I looked for one of 13 crystals of three elements with a bulk modulus of 56.36 GPa within 7.00 GPa, calculating the candidates one by one with r2SCAN in the unnamed plane-wave code. Here are the mean nearest-neighbour distances of the candidates, as known from previous calculations:

| candidate | structure | mean nearest-neighbour distance (Å) |
|---|---|---|
| VSnO4 | Cmmm | 1.94 |
| TiSiC2 | R3m | 1.93 |
| Hg5Se2S3 | I-4m2 | 2.60 |
| AlInBi2 | Amm2 | 3.02 |
| YMgAg | P-62m | 2.92 |
| MgZnO2 | R-3m | 2.11 |
| LiCo2Sn | Heusler | 2.54 |
| Ga3SbAs2 | I-4m2 | 2.50 |
| Sc2InCo | P4/mmm | 2.85 |
| NbAl5Ir2 | I4/mmm | 2.59 |
| Sc3In2N5 | I4/mmm | 2.25 |
| Sc5GaN6 | P-6m2 | 2.12 |
| SiSn3O8 | P2/m | 1.94 |

Among crystals of three elements, a larger mean nearest-neighbour distance usually goes with a lower bulk modulus, at least in earlier results. That steered which candidates I picked.

For Sc5GaN6, the first candidate, the bulk modulus came out as 172.69 GPa.

Too high, so I moved to a crystal with a larger mean nearest-neighbour distance, namely Sc2InCo (2.85 Å), which gave 85.46 GPa.

With the result too high, I turned to AlInBi2, which has a larger mean nearest-neighbour distance (3.02 Å), and obtained 41.71 GPa.

Fitting a straight line to the last two results gives a mean nearest-neighbour distance of 2.96 Å or so for the target. Among the rest, YMgAg is closest at 2.92 Å, and its value came to 53.25 GPa.

This crystal fits the target, so no further candidates needed checking.